Finding the biaxial strain in the (10-10) plane that gives Si2GeSn3 (P3m1) a chosen strain normal to the plane

Which biaxial strain in the (10-10) plane gives Si2GeSn3 (P3m1) a strain normal to the plane of 1.1 %, within 0.1 %? To find out, we calculate the strain normal to the plane with GFN1-xTB in tblite 0.8.0 at several settings. Only the settings -1, -0.5, +0.5 and +1 % are open to calculation, and no values in between can be tried.

Starting at +1 %, we find -1.0 %. So far the value is too low. Physics gives a clear hint here: a crystal that is stretched in a plane usually gets thinner across it. Following that hint, we move to +0.5 % and obtain -0.5 %. A linear estimate from the last two runs puts the target near -1.10 %. The nearest setting we can use is -1 %, and it gives 1.1 %. This result lies within the tolerance, which completes the search.